We search 10 films that contain indium for an ionisation energy of 4.897 eV within 0.070 eV. The ionisation energy of each candidate is calculated separately with PBE in SIESTA.

For each candidate, the band gap has been calculated before. These values are summarised in the table that follows.

| candidate | crystal structure | film | band gap (eV) |
|---|---|---|---|
| In2Si2O7(110) | C2/m | 5.2 Å | 1.7 |
| ScInO3(100) | C2/m | 11.5 Å | 1.9 |
| InAs(110) | – | 11 Å, As at the surface | 0.6 |
| Al2InN3(11-20) | P3m1 | 6.5 Å | 1.3 |
| Ga2In3As2P3(010) | Cm | 8.3 Å | 1.3 |
| Ga5In10As11P4(11-20) | – | 11 Å, P at the surface | 0.8 |
| InBP2(11-20) | R3m | 7.4 Å | 0.6 |
| YInP2(11-20) | R-3m | 4.0 Å | 1.1 |
| Cs2ScInF6(110) | Fm-3m | 10.0 Å | 3.2 |
| In2O3(10-11) | R-3c | 9.2 Å | 0.8 |

The choice of candidates is guided by earlier results for films that contain indium. In these, the ionisation energy is mostly higher when the band gap is larger.

1. The first candidate is InAs(110), with an ionisation energy of 4.574 eV.
2. Since the value is too low, Ga5In10As11P4(11-20) is taken next for its larger band gap of 0.8 eV. The result is 4.868 eV.

This value is within the tolerance. The search ends with this crystal, after two runs.